**Effective electron mass as a selection criterion for crystals of two elements**

The task is to find, among 8 crystals of two elements, one with an effective electron mass of 0.353 mₑ ± 0.005 mₑ. The candidates are calculated one after another with LDA in PySCF. Structural relaxation preceded the calculations and was done with r2SCAN.

Earlier calculations give the following values of minimum direct gap for the candidates.

| candidate | structure | minimum direct gap (eV) |
|---|---|---|
| B6Sb | R-3m | 2.44 |
| Si5Ge | P-3m1 | 1.02 |
| CsAu | CsCl type | 1.53 |
| Si11Ge | P3m1 | 0.87 |
| SrSe | rock salt | 2.54 |
| CaSe | rock salt | 2.93 |
| MgSe | rock salt | 2.20 |
| RbBr | rock salt | 3.83 |

Earlier results for crystals of two elements show that those with a larger minimum direct gap mostly have a larger effective electron mass. This guides the choice of candidates.

The first candidate is B6Sb. Its effective electron mass comes out as 0.222 mₑ. Since the value falls short of the target, we turn to a crystal with a larger minimum direct gap, RbBr (3.83 eV). Its result is 0.358 mₑ. The search ends here after two runs: this crystal meets the target.